**Finding the biaxial strain in the (100) plane that gives HfNiGe2 (Pmn2_1) a target strain normal to the plane**

Using r2SCAN in VASP, the biaxial strain in the (100) plane was adjusted from run to run to bring the strain normal to the plane of HfNiGe2 (Pmn2_1) to 2.3 %, within 0.2 %. The available settings are limited to -3, -1.5, +1.5 and +3 %.

Starting at -1.5 %, the value obtained is 1.1 %.

It is known that a crystal that is stretched in a plane usually gets thinner across it. As the value at this point was too low, -3 % was chosen next and returned 2.2 %.

The value is accepted, being within the tolerance, and the search ends.